Which strain along [1-100] under uniaxial stress gives NaLuS2 (R-3m) the volume per atom we want

You want to know what strain along [1-100] under uniaxial stress brings the volume per atom of NaLuS2 (R-3m) to 21.70 Å³, give or take 0.04 Å³. I find out with r2SCAN in GPAW 26.7.0. The available runs cover 0, +1.5, +3 and +4.5 %, with nothing in between.

At 0 %, the first run comes out at 21.62 Å³. At this point the result is too low, and stretching a crystal usually gives it more volume. That points to +1.5 %, and the run there gives 21.80 Å³. Although 21.70 Å³ falls between the results for the neighbouring settings 0 % and +1.5 %, neither of them comes within the tolerance, so the search ends without a match. Of the two, 0 % comes closest with 21.62 Å³, and interpolating linearly between them puts the target near +0.7 %.